The in-plane stress of Al4SnO8 (C2/m) is to be brought to 6.1 GPa, within 0.6 GPa, by choice of the biaxial strain in the (001) plane. Runs at several settings are calculated with rigid-ion Morse in LAMMPS. Runs may be carried out at -1.5, -0.75, +0.75 and +1.5 %, and at no other settings.

At +0.75 %, a value of 2.9 GPa is found in the first run. It is known that more stretching needs more tensile stress. With the current value too low, the search was therefore moved to +1.5 %, which gave 5.7 GPa. The search ends at +1.5 %, where 5.7 GPa is obtained, after two runs.